### Bismuth-doped crystals with a target change in volume per atom: a computational search

A crystal with a change in volume per atom of 3.3 % within 0.2 % is sought among 12 bismuth-doped crystals. The calculations, performed one candidate at a time, employ PBEsol in VASP. Previously calculated values of the distance to the site's neighbours are available for all candidates and are reported in the table that follows.

| candidate | crystal structure | defect | mean distance to neighbours (Å) |
|---|---|---|---|
| Si2GeSnC2 | I-4m2 | Bi-doped, cell of 30 atoms | 2.2760 |
| ZrTiO4 | I-4m2 | Bi-doped, cell of 30 atoms | 2.1961 |
| SnSiO4 | P-42_1m | Bi-doped, cell of 24 atoms | 2.1647 |
| ZrTi2N3 | P-3m1 | Bi-doped, cell of 24 atoms | 2.3565 |
| AlAgTe2 | R-3m | Bi-doped, cell of 28 atoms | 2.9301 |
| CdS | wurtzite | Bi-doped, cell of 36 atoms | 2.7977 |
| Sn3TeSe2 | P-3m1 | Bi-doped, cell of 24 atoms | 3.0885 |
| RbKWCl6 | F-43m | Bi-doped, cell of 36 atoms | 2.6824 |
| SiGeSnN4 | Pm | Bi-doped, cell of 28 atoms | 2.1707 |
| InN | wurtzite | Bi-doped, cell of 36 atoms | 2.3007 |
| Al2CdS4 | spinel | Bi-doped, cell of 28 atoms | 2.6377 |
| ZnCdHgSe3 | Imm2 | Bi-doped, cell of 30 atoms | 2.8396 |

The choice of the next candidate is informed by earlier results for bismuth-doped crystals, in which the change in volume per atom tends to be smaller where the distance to the site's neighbours is larger.

The first candidate is Bi-doped InN, with a calculated change in volume per atom of 1.5 %.

With the result too low, Bi-doped SnSiO4 is selected for its smaller distance to the site's neighbours (2.1647 Å). Its calculated value is 3.3 %.

This crystal is therefore the one sought, and the search ends after two runs.